Dependence of the density of LiNbS2 (P-6m2) on biaxial strain in the (0001) plane

This section determines the biaxial strain in the (0001) plane at which the density of LiNbS2 (P-6m2) equals 4.30 g/cm³ to within 0.01 g/cm³, using SevenNet-0 calculations in SevenNet. Only the settings -1.5, -1, -0.5 and 0 % are accessible to the calculations.

A first calculation at 0 % gives 4.24 g/cm³. The current value is too low. It is known that stretching a crystal usually lowers its density. The search therefore moves to -1 %, which yields 4.30 g/cm³. With this result inside the tolerance, the search ends.